Goal of this workflow: a volume per atom of 13.489 Å³ (within 0.040 Å³) for CaHf2PbO6 (Amm2), reached by adjusting the pressure. Each run is a MACE-MPA-0 calculation in MACE 0.3.16. The set of settings that can be run is fixed to 0, 2.5, 5 and 10 GPa.

Our first setting is 0 GPa, which gives 13.942 Å³.

So far the value is too high, and pressure lowers the volume per atom. That points to 5 GPa as the next setting, and it gives 13.406 Å³.

Since the runs at 0 GPa and 5 GPa bracket the target, the next run is at 2.5 GPa, in between. The result is 13.630 Å³.

The closest result is 13.406 Å³, from 5 GPa, but it is still outside the tolerance. The target 13.489 Å³ lies between the results for the neighbouring settings 2.5 GPa and 5 GPa, and a linear estimate places it at about 4.1 GPa.